The problem is to find which of 12 crystals of three elements has a band gap of 1.7 eV, within 0.2 eV. The band gap is calculated with r2SCAN+D3(BJ) in VASP, for one candidate at a time. The structures on which these results rest had been relaxed with r2SCAN beforehand.

For all candidates, the mean atomic mass is known in advance. The values are as follows.

| candidate | structure | mean atomic mass (u) |
|---|---|---|
| K5NaSe3 | P-62m | 50.60 |
| CdHgS2 | Pca2_1 | 94.28 |
| Al2AsP | R3m | 39.96 |
| Al5GaN6 | P-6m2 | 24.06 |
| Na3BrCl2 | I4/mmm | 36.63 |
| Al2SiO5 | C2/c | 20.26 |
| In6AsP5 | C222 | 76.56 |
| Mg3Cu3As4 | P-43m | 56.32 |
| Al3GaSb4 | R3m | 79.71 |
| SrCu2O3 | Cmmm | 43.78 |
| KCu4Se3 | P4/mmm | 66.27 |
| MgSn2Bi2 | R-3m | 135.94 |

Since earlier results for crystals of three elements show that a higher mean atomic mass mostly accompanies a smaller band gap, we let the mean atomic mass guide the choice.

1. The search starts at In6AsP5, whose calculated band gap is 0.9 eV.
2. The value lies below the target, which points to a crystal with a lower mean atomic mass. For Mg3Cu3As4, with 56.32 u, the result is 0.0 eV.
3. The result for Mg3Cu3As4 does not follow the expected tendency, moving away from the target. We conclude that the mean atomic mass is not all that counts and carry on. As the result is too low, we proceed to Na3BrCl2, whose mean atomic mass of 36.63 u is lower. The calculation gives 5.5 eV.
4. The last two results suggest, on a straight line, a mean atomic mass of about 50.23 u. We therefore calculate K5NaSe3, whose mean atomic mass of 50.60 u is the closest remaining, and obtain 1.6 eV.

The result matches the target of 1.7 eV within the tolerance, so this is the crystal we were looking for.